We calculate the band gap of 10 crystals that contain sulfur one after the other with RPBE+U in VASP 6.6.1, until a value lies within 0.1 eV of 1.9 eV. Before the property calculations, each structure was relaxed with PBE. The mean atomic mass of each candidate is known in advance:

| candidate | structure | mean atomic mass (u) |
|---|---|---|
| MgS | R3m | 28 |
| NaAgH2S2 | Pccm | 33 |
| ZnS | R3m | 49 |
| NaLiH2S2 | Pccm | 16 |
| KNaH2S2 | Pccm | 21 |
| NaCuH2S2 | Pccm | 25 |
| Zn3Se2S | P6_3mc | 64 |
| KMnS2 | C2/c | 40 |
| LaGd3S6 | P3m1 | 80 |
| CdS | R3m | 72 |

The search draws on a trend seen earlier for crystals that contain sulfur: a higher mean atomic mass mostly comes with a smaller band gap.

1. The search begins with NaAgH2S2, which gives 2.1 eV.
2. Too high. Next is ZnS, whose mean atomic mass is higher at 49 u. Result: 2.7 eV.
3. Against expectation, ZnS moves the result away from the target. The mean atomic mass is therefore not the only factor, and further candidates follow. Since the value is above the target, the next candidate has a higher mean atomic mass: Zn3Se2S at 64 u, giving 1.9 eV.

With this result the crystal in question is found, after three runs.